# Screening films that contain indium for a prescribed ionisation energy

Which of 8 films that contain indium has an ionisation energy of 5.7 eV, within 0.1 eV? Candidates are calculated one at a time with rev-vdW-DF2 in VASP. The crystal structures had been relaxed beforehand with a different method, PBE.

The table below gives the band gap of each candidate. All values come from earlier calculations.

| candidate | crystal structure | film | band gap (eV) |
|---|---|---|---|
| LiInTe2(110) | I-42d | 4.6 Å | 1.621 |
| In2CS(11-20) | R3m | 7.7 Å | 0.507 |
| Sc2InN3(001) | Immm | 19.4 Å | 0.463 |
| InAs(11-20) | wurtzite | 8.7 Å | 0.892 |
| InN(10-10) | wurtzite | 12.4 Å | 0.189 |
| AlIn2AsP2(11-20) | P3m1 | 4.2 Å | 1.830 |
| In2O3(0001) | R-3c | 4.9 Å | 1.090 |
| In2SbAs(100) | Pmn2_1 | 9.1 Å | 0.649 |

We rely on a trend found in earlier results for films that contain indium. A larger band gap there mostly comes with a higher ionisation energy. This trend informs which candidate to try.

The first calculation, for InN(10-10), gives 5.4 eV. The result is below the target. A larger band gap is chosen next: Sc2InN3(001), with 0.463 eV, which gives 4.0 eV. Against expectation, the result for Sc2InN3(001) is further from the target. The band gap gives only a rough guide. Since the value is too low, AlIn2AsP2(11-20) is taken next for its larger band gap of 1.830 eV. The result is 5.6 eV. The crystal therefore meets the target. No further candidates were examined.